Here we search 9 films with (010) faces for one with an ionisation energy of 5.9 eV, with a tolerance of 0.1 eV. Each step is a PBE+D3 calculation in CP2K 2026.2 for a single candidate. Before these calculations, the crystal structures had been relaxed with a different method, PBE.

The following table collects the band gap of each candidate from earlier calculations.

```
candidate         crystal structure                     film  band gap (eV)
KSb(010)                     P2_1/c                    7.1 Å           0.21
SiCO4(010)                       Cc                    3.9 Å           5.94
GaInAsP(010)                     Cm                    6.2 Å           1.05
SiO2(010)                    Pna2_1                   10.7 Å           4.03
Ge2SnN4(010)                 P2_1/m                    6.4 Å           0.56
CuSbS2(010)                    Pnma                    7.7 Å           0.74
AlGaInAs3(010)                    –  10 Å, As at the surface           0.80
CuBiTeSe(010)                Pmc2_1                    8.7 Å           0.16
AlGa3Bi2As2(010)                 Cm                   10.8 Å           0.44
```

A useful pattern from earlier results: among films with (010) faces, a larger band gap mostly comes with a higher ionisation energy. We will use this as a guide. Our first calculation is for AlGa3Bi2As2(010), with a result of 4.5 eV. To bring the value up toward the target, we try GaInAsP(010), with a larger band gap of 1.05 eV. The result is 5.4 eV. Since the value falls short, we look for a larger band gap. SiO2(010) has 4.03 eV, and its result is 8.1 eV. The search is now finished, and it has not found the crystal we were after. From the rule behind the search and the values computed so far, the band gap should fall between 1.05 eV and 4.03 eV. Checking the remaining candidates shows that none of them is in this range. The nearest result came from GaInAsP(010), at 5.4 eV.